The search looks among 16 crystals that contain zinc for one with an effective electron mass of 0.51 mₑ ± 0.02 mₑ. Candidates are calculated one by one with r2SCAN in VASP 6.6.1.

The candidates and their band gaps, as obtained in earlier calculations, are as follows.

\begin{tabular}{lr}
\hline
candidate & band gap (eV) \\
\hline
Zn2Al3GaO8 (R-3m) & 4.32 \\
Zn2GaPN4 (I-4) & 2.88 \\
ZnSnP2 (I-42d) & 1.27 \\
Zn4Be2Cd3Hg3S12 (Cm) & 1.18 \\
MgZnSiGeN4 (P1) & 3.48 \\
ZnSO4 (F-43m) & 5.31 \\
ZnPbTeS (R3m) & 1.05 \\
Zn2Hg2Se3S (Pm) & 0.41 \\
Mg3Zn5Se8 (Pm) & 2.32 \\
Zn2Si2SbAsP2 (P1) & 1.10 \\
ZnCd3Te3Se (R3m) & 0.85 \\
Zn2SiO4 (Cmmm) & 2.61 \\
ZnS (P3m1) & 2.73 \\
Zn5HgTe6 (Cm) & 1.30 \\
Zn6TeS5 (C2) & 2.18 \\
MgZnIn2Si2N6 (P1) & 2.26 \\
\hline
\end{tabular}

Among crystals that contain zinc, a larger band gap has mostly gone with a larger effective electron mass in earlier results, and the search uses this as a guide. Candidate 1, Mg3Zn5Se8, yields 0.16 mₑ. To bring the value up, ZnSO4 is chosen for its larger band gap of 5.31 eV. It yields 0.53 mₑ. This value matches the target of 0.51 mₑ within the tolerance, so the search ends with this crystal.